The question is which of 13 films that contain aluminium reaches an ionisation energy of 4.68 eV, with a tolerance of 0.10 eV. RPBE calculations in SIESTA test one candidate at a time. Geometries come from a prior relaxation with PBEsol.

The table lists the band gap for each candidate, taken from earlier calculations.

```
candidate          crystal structure    film  band gap (eV)
Al4SiO8(001)                    C2/m  14.8 Å           2.70
AlIn3P4(11-20)                  P3m1   6.1 Å           1.29
Y2AlInN4(11-20)                 P3m1   7.2 Å           1.40
AlIn2Cu3O6(100)                 C2/m  15.2 Å           0.48
Sc2AlN3(010)                    C2/c  13.9 Å           0.48
AlIn2AsP2(11-20)                P3m1   4.1 Å           1.98
AlGaO3(11-20)                    R3c   7.3 Å           2.35
Al3As2P(100)                   I-4m2   5.9 Å           0.28
Li2AlAuAs2(11-20)                R3m   8.5 Å           0.65
Al5AsP2N2(11-20)                 R3m   3.6 Å           1.84
AlGa2SbAs2(100)                 Imm2   4.1 Å           1.24
LiAlO2(001)                 P4_12_12   7.8 Å           3.92
Al2O3(10-11)                    R-3c   5.9 Å           5.06
```

The choice rests on earlier results for films that contain aluminium, in which a larger band gap mostly comes with a higher ionisation energy.

The search starts with AlIn2AsP2(11-20), which gives 5.34 eV. Since the value is too high, AlIn3P4(11-20) follows, with its smaller band gap of 1.29 eV. The result is 5.31 eV. That lies above the target. Choosing a smaller band gap leads to Li2AlAuAs2(11-20), at 0.65 eV, which gives 3.89 eV. Linear estimate from the last two results: a band gap of about 1.01 eV. The closest remaining candidate is AlGa2SbAs2(100), at 1.24 eV, giving 4.73 eV. Its result matches the target of 4.68 eV within the tolerance, and the search stops after four runs.